Pressure needed for a target volume per atom in TiPtGe (half-Heusler)

Goal: find the pressure at which TiPtGe (half-Heusler) has a volume per atom of 17.228 Å³, within 0.050 Å³. We use r2SCAN+SOC calculations in VASP. Values are available at 0, 3, 6 and 12 GPa. Other settings have no entries.

First run: at 6 GPa, 16.961 Å³. Because pressure lowers the volume per atom, a value that is too low calls for a move to 0 GPa. The run with 0 GPa gives 17.526 Å³.

The last two runs give a linear estimate of about 3.2 GPa. The next run is at 3 GPa, the nearest available setting. It gives 17.231 Å³. That is within the tolerance. In total the search took three runs.